Finding the biaxial strain in the (11-20) plane that gives Ga3InP4 (R3m) the wanted minimum direct gap

This search concerns Ga3InP4 (R3m). We want the biaxial strain in the (11-20) plane at which its minimum direct gap is 1.119 eV, within 0.020 eV. All runs use r2SCAN+rVV10 in VASP. The crystal structures were relaxed beforehand with another method, PBEsol. Only the settings 0, +0.8, +1.6 and +2.4 % can be used for the runs.

First we calculate at 0 %. This gives 1.453 eV. The first run used the setting at one end of the range, and its value is too high. Only settings on one side are left. The next run uses +0.8 %. It gives 1.373 eV. The last step went the right way, but not far enough. We go further, to +2.4 %. This gives 1.109 eV. This lies within the tolerance. The search took three runs. By interpolation between the runs, the value 1.119 eV lies at about +2.339 %.

For reference, the table below lists the runs in the order in which they were carried out.

<table>
<tr><th>strain (%)</th><th>minimum direct gap (eV)</th></tr>
<tr><td>0</td><td>1.453</td></tr>
<tr><td>0.8</td><td>1.373</td></tr>
<tr><td>2.4</td><td>1.109</td></tr>
</table>